The lattice parameter c of Sc2O3 (R-3c) should come to 13.700 Å, within 0.010 Å. Runs with PBEsol in Quantum ESPRESSO search for the share of Sc replaced by Ga that gives it. The only available settings are 0, 25, 50, 75 and 100 %.

At 25 %, the first run gives 13.967 Å. That is too high, and one run does not show which way to go, so a second run follows at 75 %: 13.655 Å.

The results at 25 % and 75 % bracket the target. The next run, at 50 %, gives 13.727 Å. The search ends without a match. Of 50 % and 75 %, whose results enclose the target 13.700 Å, 50 % is closer with 13.727 Å, but still outside tolerance. A linear estimate places the target at about 59 %.